Using PET-MAD-S 1.6+D3(BJ) in UPET, we calculate the maximum zone-centre phonon frequency without LO shift of 10 crystals of three elements one by one until we find a maximum zone-centre phonon frequency without LO shift of 151.8 cm⁻¹ within 20.0 cm⁻¹. Below is the mean atomic mass of each candidate, known before the search starts.

```
candidate          mean atomic mass (u)
Hf3Se2S4 (P-3m1)                  91.29
GaInP2 (P3m1)                     61.62
In2SeS (P6_3mc)                   85.17
AuBiBr4 (Cmmm)                   120.93
Sb2TeSe2 (R3m)                   105.81
YGa2N3 (P-3m1)                    45.06
ScInN2 (I4_1/amd)                 46.95
GaAsS4 (I-4)                      45.48
HgIBr (P-4m2)                    135.80
CuAgF4 (P2_1/c)                   41.23
```

What we know from crystals of three elements is that a higher mean atomic mass tends to come with a lower maximum zone-centre phonon frequency without LO shift. The choice of candidates follows from this.

Starting with In2SeS, we find a maximum zone-centre phonon frequency without LO shift of 282.7 cm⁻¹.

The value exceeds the target, so AuBiBr4, with a higher mean atomic mass of 120.93 u, comes next and gives 184.3 cm⁻¹.

From the last two results, a linear estimate gives a mean atomic mass of about 132.74 u. Among the crystals not yet calculated, HgIBr is closest with 135.80 u. Its result is 145.4 cm⁻¹.

We have found the crystal we were looking for, after three runs.